The question is which of 12 crystals that contain zinc has a band gap of 0.52 eV, within 0.05 eV. We calculate the band gap with PBEsol+D3(BJ)+SOC in GPAW, one candidate at a time. We did not relax the structures with the same method. They had been relaxed with PBEsol before these calculations. Below is the mean atomic mass of each candidate, which is available before any of the new calculations.

| candidate | mean atomic mass (u) |
|---|---|
| ZnSiN2 (P3m1) | 30.4 |
| ZnCdSe2 (P3m1) | 83.9 |
| ZnIn2S4 (I-4) | 60.5 |
| MgZnSeS (R3m) | 50.2 |
| Mg2Zn2Se3S (P3m1) | 56.0 |
| Zn2SeS (P3m1) | 60.4 |
| ZnSiSb2 (P3m1) | 84.2 |
| ZnTe (wurtzite) | 96.5 |
| ZnIn2Te4 (I-4) | 115.1 |
| CdZnS2 (P-4m2) | 60.5 |
| ZnIn2Se4 (I-4) | 87.3 |
| Zn4SeS3 (P3m1) | 54.6 |

We let earlier results guide the search. For crystals that contain zinc, those with a higher mean atomic mass have mostly shown a smaller band gap.

We started with ZnIn2Se4, which gives 0.79 eV. Too high. We therefore moved to a higher mean atomic mass and took ZnTe, with 96.5 u. It yields 0.94 eV. Against the rule of thumb, ZnTe takes us further from the target. Clearly the mean atomic mass is not the only factor. Since the value is too high, we picked ZnIn2Te4, which has a higher mean atomic mass of 115.1 u. The result is 0.53 eV. This is within the tolerance, so this crystal is the one sought.